To find the biaxial strain in the (0001) plane giving CuCl (wurtzite) a minimum direct gap of 1.171 eV (tolerance 0.009 eV), a series of r2SCAN calculations was carried out in VASP. The geometries come from an earlier relaxation with PBEsol. Results can only be obtained for -3, -1.5, 0, +1.5 and +3 %.

The initial calculation, at 0 %, returns 1.078 eV. This lies below the target. To establish the direction, a second run is carried out at +3 %, which gives 1.004 eV.

The last two runs, joined by a straight line, reach the target at approximately -3.8 %. The next run is therefore at -3 %, which gives 1.175 eV. The result is within the tolerance, and no further runs are needed.